Which of the 11 crystals that contain aluminium reaches a mean nearest-neighbour distance of 2.525 Å, within 0.020 Å? We answer this by calculating candidates one at a time with PET-OMAD-S in UPET 0.3.1.

The mean atomic mass is already known for each candidate and is listed in the table below.

```
candidate          mean atomic mass (u)
Y2ScAl8InN12 (Cm)                 30.06
AlB4Sb2As3 (Imm2)                 53.85
Li2Zn2AlSb (R3m)                  48.90
Zn2AlNi3 (P4/mmm)                 55.64
AlRh (NiAs type)                  64.95
Al3Sb2As (P3m1)                   66.56
Al2In2As3N (Amm2)                 65.30
AlAgSeS (P-4)                     61.47
AlGaIn2P4 (R3m)                   56.28
Al3Sb2As (Imm2)                   66.56
GaAl3N4 (Cm)                      25.84
```

A useful guide comes from earlier results for crystals that contain aluminium: where the mean atomic mass is higher, the mean nearest-neighbour distance is mostly larger as well.

A first run for AlGaIn2P4 yields 2.422 Å.

Too low. We therefore moved to a higher mean atomic mass and took AlRh, with 64.95 u. It yields 2.539 Å.

This crystal meets the target within the tolerance, so no further candidates were needed after two runs.